Finding the strain along [11-20] under uniaxial stress that gives CdCl2 (R-3m) a target transverse strain

This page tracks a search for the strain along [11-20] under uniaxial stress that brings the transverse strain of CdCl2 (R-3m) to -0.697 % within 0.070 %, with each run done in SIESTA 5.4.2 at the PBE+D3(BJ) level. Because runs can only be done at -2, -1, +1 and +2 %, the question has to be settled at one of these settings.

A first run at +1 % comes out at -0.348 %. Our current value is too high. Physics points the way here: a crystal that is stretched in one direction usually shrinks across it. Following that, we moved to +2 % and obtained -0.678 %. With that, the result sits within the tolerance of the target, and the search closes after two runs.